The task is to find the strain along [010] under uniaxial stress that brings the mean nearest-neighbour distance of AlGa3As2P2 (Amm2) to 2.425 Å. A deviation of up to 0.001 Å is accepted. We use PBE in Quantum ESPRESSO 7.5. The available settings are -2.4, -1.2, 0, +1.2 and +2.4 %. No others can be used.

At 0 %, the first run yields 2.417 Å. A value that is too low calls for a change of setting. Since stretching a crystal usually moves its atoms apart, the change went toward +2.4 %. This gave 2.425 Å. This is close enough to the target of 2.425 Å. The search stops here.